Picking one of the crystals of space group R-3m that contain platinum by its elastic constant C33

Which of 12 crystals of space group R-3m that contain platinum has an elastic constant C33 of 291.6 GPa, within 10.0 GPa? The elastic constant C33 is computed one candidate at a time with PET-OMAD-S in UPET.

Previous calculations provide the formation energy for each candidate, listed below.

| candidate | formation energy (eV/atom) |
|---|---|
| NaPt4Sb2 | −0.2882 |
| NaPt2S3 | −0.6447 |
| Ag5Pt3 | −0.0003 |
| AuPt | 0.0355 |
| Lu4Ag2AuPt | −0.7288 |
| Pd5Pt3 | −0.0410 |
| Al2Cu5Pt | −0.2823 |
| LiPt2S3 | −0.6281 |
| PtSn3S8 | −0.4434 |
| Al4CuPt | −0.5100 |
| Cu5Pt3 | −0.1354 |
| Cu2AgPt | −0.0180 |

Earlier results for crystals of space group R-3m that contain platinum show that a higher formation energy mostly goes with a higher elastic constant C33, which guides the choice here.

I started with Cu5Pt3. Its elastic constant C33 comes out as 302.7 GPa.

Since the value is too high, the next candidate is NaPt4Sb2, whose formation energy is lower (−0.2882 eV/atom). Result: 43.1 GPa.

Fell short. Next, Al2Cu5Pt, whose formation energy is higher at −0.2823 eV/atom, gives 288.7 GPa.

That is the one, so no further candidates need to be checked.